The question here is at which pressure the lattice parameter a of Mn3Ge (P6_3/mmc) reaches 4.9850 Å, within 0.0050 Å, and we answer it with SOGGA calculations in VASP 6.6.1. Runs are only possible at the following settings: 0, 4, 8, 12 and 16 GPa.

The first run, at 16 GPa, gives 4.9619 Å. Our current value is too low. Physics points the way here: pressure usually shortens the lattice parameters. Following that, we moved to 8 GPa and obtained 5.0139 Å. From a straight line through the previous two points, the target should lie at roughly 12.4 GPa. Running at the nearest setting, 12 GPa, gives 4.9878 Å. With that, the result sits within the tolerance of the target, and the search closes after three runs.